This search concerned the biaxial strain in the (001) plane needed for ZrTaC2 (P4/mmm) to reach a volume per atom of 12.159 Å³, within 0.030 Å³. The volume per atom was calculated with PBE, using Quantum ESPRESSO 7.5. Only the settings -1.6, -0.8, 0, +0.8 and +1.6 % were available for the runs.

The first value obtained, at −1.6 %, was 11.703 Å³. The value so far was too low. Since stretching a crystal usually gives it more volume, the next run used −0.8 %, which gave 11.853 Å³. A linear estimate from the last two runs put the target at about +0.83 %, so the next run was made at the nearest available setting, +0.8 %. It gave 12.165 Å³. The result lay within the tolerance of the target, so the search for 12.159 Å³ was complete after three runs.